# Search for a target band gap among crystals that contain germanium

To find which of 10 crystals that contain germanium reaches a band gap of 0.918 eV to within 0.030 eV, candidates were calculated in turn using WC as implemented in GPAW. The underlying structures are those obtained from an earlier relaxation with rev-vdW-DF2. Each candidate's mean atomic mass, which is known in advance, appears in the following table.

```
candidate,structure,mean atomic mass (u)
Ge8Se7S,Pm,72.87
Ga2Ge2Te5,P-3m1,102.52
GeSnS2,P4/nmm,63.86
Al2Ge2Se5,P-3m1,66.01
GeSnO2,P4/nmm,55.83
GeSnTe2,P4/nmm,111.63
Ge2SeS,P2_1/m,64.07
MgGeO2,P4/nmm,32.23
Ge2Sb2Se5,P-3m1,87.07
GeSnSe2,P4/nmm,87.32
```

Earlier results for crystals that contain germanium show that those with a higher mean atomic mass mostly have a smaller band gap, and this trend guided the choice.

The first candidate is Ge8Se7S, whose band gap comes out as 0.646 eV.

As the value is below the target, GeSnO2 is chosen next for its lower mean atomic mass of 55.83 u, and it gives 0.804 eV.

Since the value falls short of the target, the next candidate is MgGeO2, whose mean atomic mass is lower at 32.23 u. Its result is 0.939 eV.

Its result meets the target of 0.918 eV within the tolerance, which identifies it as the crystal sought.